Searching crystals that contain nitrogen for a wanted band gap

I looked for a crystal among 10 crystals that contain nitrogen whose band gap is 1.03 eV, allowing 0.10 eV either way, using SCAN in VASP on one candidate at a time.

From earlier calculations I already have the mean nearest-neighbour distance for every candidate, listed below.

```
candidate          mean nearest-neighbour distance (Å)
Sr6BiSbN2 (Fm-3m)                               2.8186
GaN (wurtzite)                                  1.9475
TiNb5N6 (Cmmm)                                  2.1692
AlB3N4 (P-4m2)                                  1.6241
ScAlN2 (P-4m2)                                  1.9663
YAlN2 (R-3m)                                    2.2040
TaNbN2 (P-6m2)                                  2.2200
AlGaIn2N4 (P-4m2)                               1.9926
Ca2MgPN (P4/mmm)                                2.4016
TiVN2 (P4/mmm)                                  2.0812
```

The choice is guided by earlier results for crystals that contain nitrogen, where a larger mean nearest-neighbour distance has mostly come with a smaller band gap.

For ScAlN2, the first candidate, I get 2.46 eV. That is too high, so I take a crystal with a larger mean nearest-neighbour distance: TaNbN2, with 2.2200 Å. It gives 0.00 eV. Going by a straight line through the last two results, the target lies near a mean nearest-neighbour distance of 2.1138 Å. The closest remaining candidate is TiVN2, at 2.0812 Å, which gives 0.00 eV. Too low, so I move to a smaller mean nearest-neighbour distance and pick AlGaIn2N4 (1.9926 Å). The result is 1.04 eV. So this is the one, found after four runs.